There are 8 crystals that contain indium to choose from. We want a volume per atom of 17.732 Å³, with a tolerance of 0.700 Å³. MACE computes one candidate at a time with MACE-MPA-0.

The table below lists the known mean atomic mass of each candidate.

| candidate | mean atomic mass (u) |
|---|---|
| MgGaInO4 (Imma) | 38.98 |
| Ga5In3SbAsP6 (Cm) | 67.23 |
| Al4InPb (P2/m) | 71.66 |
| GaIn3Sb2P2 (Amm2) | 89.96 |
| Ga3InAs4 (R3m) | 77.96 |
| In3As2P (Pmm2) | 87.55 |
| GaIn2N3 (P-3m1) | 56.90 |
| ScGaIn2N4 (P3m1) | 50.04 |

The choice rests on earlier results for crystals that contain indium. There, a higher mean atomic mass mostly comes with a larger volume per atom.

1. Ga3InAs4 is calculated first. Its volume per atom is 25.182 Å³.
2. Too high. The next candidate needs a lower mean atomic mass. We take GaIn2N3, at 56.90 u. The result is 11.867 Å³.
3. Draw a straight line through the last two points. It meets the target near a mean atomic mass of 66.18 u. Ga5In3SbAsP6 is closest, at 67.23 u, and yields 24.398 Å³.

Conclusion: the search finds no crystal. The target is 17.732 Å³. By the results and the search rule, this requires a mean atomic mass between 56.90 u and 67.23 u. No untried candidate has a mean atomic mass in that range. GaIn2N3 came closest, with 11.867 Å³.